**Tuning the density of ScAuGe (P6_3mc) by pressure**

Calculations with WC, performed in Quantum ESPRESSO 7.5, are used to determine the pressure at which the density of ScAuGe (P6_3mc) equals 9.72 g/cm³ to within 0.04 g/cm³. Within this study, a crystal can be evaluated at 0, 2.5, 5 and 10 GPa only.

The first run, at 0 GPa, gives 9.52 g/cm³.

The result up to this point is too low. Given that pressure raises the density, the setting 5 GPa is examined next. It gives 9.92 g/cm³.

The last two results, joined by a straight line, point to about 2.5 GPa. Calculation at the nearest available setting, 2.5 GPa, returns 9.73 g/cm³.

This is within the tolerance around the target, and no further runs are needed. The search required three runs in total.

For reference, all runs discussed so far are collected below, in chronological order.

| pressure (GPa) | density (g/cm³) |
|---|---|
| 0 | 9.52 |
| 5 | 9.92 |
| 2.5 | 9.73 |